SevenNet-l3i5+D3(BJ) calculations in SevenNet locate the pressure that gives SiO2 (rutile) a mean nearest-neighbour distance of 1.757 Å, within 0.001 Å. The available runs cover 0, 3, 6, 9 and 12 GPa and no settings in between.

Starting at 0 GPa, the result is 1.769 Å.

The current result is too high, and pressure usually brings the atoms closer together. The search therefore tries 3 GPa next and obtains 1.765 Å.

A straight line through the last two runs reaches the target at about 9.0 GPa. The nearest available setting is 9 GPa, which gives 1.758 Å.

That meets the target of 1.757 Å within the tolerance, and the search stops.